My question here is simple: what biaxial strain in the (001) plane brings the in-plane stress of TiV2WN4 (Pmm2) to 11.31 GPa, give or take 1.00 GPa? To find out, I ran PET-OMat-S calculations in UPET. The settings available to me were limited to -1.6, -0.8, +0.8 and +1.6 %.

I began with +0.8 %, which gives 5.97 GPa. So far the value was too low. It is well established that more stretching needs more tensile stress, so the next setting to try was +1.6 %, and it gave 11.62 GPa. That is close enough to the target of 11.31 GPa, so the search ends after two runs.